**Finding the pressure that gives Fe3CoNi2 (Pmmm) a chosen volume per atom**

Which pressure gives Fe3CoNi2 (Pmmm) a volume per atom of 10.896 Å³? A deviation of up to 0.020 Å³ is accepted. The volume per atom is calculated with PBE in VASP 6.6.1. Calculations can be done for 0, 2.5, 5 and 7.5 GPa and for no other setting.

We start at 0 GPa and get 11.307 Å³. Current value: too high. Because pressure lowers the volume per atom, we move to 2.5 GPa. Result: 11.164 Å³. By a linear estimate, the target lies at about 7.2 GPa. The closest available setting is 7.5 GPa, and it gives 10.896 Å³. This is within the tolerance. The search ends.